### Na2SO (P31m): finding the biaxial strain in the (0001) plane that gives a chosen minimum direct gap

The task is to find the biaxial strain in the (0001) plane that gives Na2SO (P31m) a minimum direct gap of 3.659 eV, to within 0.004 eV. The minimum direct gap is calculated with PBE0@PBE in GPAW 26.7.0. The calculations start from structures relaxed with another method, PBE. The available runs are limited to -2, -1, 0, +1 and +2 %.

The first run, at 0 %, gives 3.624 eV. With the value below the target, a probe at -1 % follows. It returns 3.592 eV. By a linear estimate, the target lies at about +1.1 %. The closest setting we can use is +1 %, which gives 3.651 eV. The target is still ahead. The next setting, +2 %, gives 3.670 eV. The results for +1 % and +2 % enclose the target of 3.659 eV. These two settings are adjacent among those available. Neither is close enough to the target. The better of the pair is +1 %, at 3.651 eV. A straight line through both results crosses the target at roughly +1.4 %.